# Search over share of Ba replaced by Sr for a set density in Ba2S3 (I4_1md)

At what share of Ba replaced by Sr does the density of Ba2S3 (I4_1md) reach 3.740 g/cm³, within 0.030 g/cm³? Calculations with r2SCAN in VASP answer this. Runs are available only at 0, 25, 50, 75 and 100 %.

First run: 3.853 g/cm³ at 50 %. The value is above the target. A second run at 75 % is needed to find the direction. It gives 3.724 g/cm³. This lies close enough to the target of 3.740 g/cm³. The search stops after two runs.